Setting biaxial strain in the (11-20) plane to reach a chosen mean nearest-neighbour distance in HgSe (P3_221)

At which biaxial strain in the (11-20) plane does the mean nearest-neighbour distance of HgSe (P3_221) reach 2.523 Å, within 0.001 Å? This is determined here through r2SCAN+D3(BJ) calculations in VASP. The admissible settings are limited to -1.5, 0, +1.5 and +3 %.

The first run, at 0 %, gives 2.527 Å. Being too high, the result calls for a second run to establish the direction. At -1.5 %, the value is 2.529 Å. The straight line through the previous two results meets the target at about +3.0 %. Taking the nearest available setting, +3 %, the value obtained is 2.519 Å. A straight line through the last two runs reaches the target at about +1.2 %. The nearest available setting, +1.5 %, gives 2.523 Å. The value is sufficiently close to the target of 2.523 Å, and the search is complete after four runs.